### Finding the pressure that gives Rb2TaNbO6 (Pmm2) its target effective electron mass

We look for the pressure that gives Rb2TaNbO6 (Pmm2) an effective electron mass of 0.40 mₑ, to within 0.01 mₑ, using PBE in SIESTA 5.4.2. The setup allows runs at 0, 5, 10 and 20 GPa and at no other settings.

Starting point 5 GPa. Result: 0.46 mₑ.

Too high so far, and the direction is unclear from a single run. We add a run at 10 GPa: 0.41 mₑ. That is within the tolerance. The search takes two runs in total.